For AlAgTe2 (I-42d), the share of Te replaced by Se giving a refractive index of 2.752 within 0.010 is located by calculations with r2SCAN in the unnamed plane-wave code. Calculations are available only at the following settings: 0, 50, 75 and 100 %.

The search starts at 75 %, with a result of 2.548. The result falls short of the target. To establish the direction, a second run is made at 50 %. It gives 2.617.

A straight line through the last two runs reaches the target at about 1 %. The nearest available setting is 0 %, which gives 2.753. This meets the target within the tolerance. In total, three runs were needed.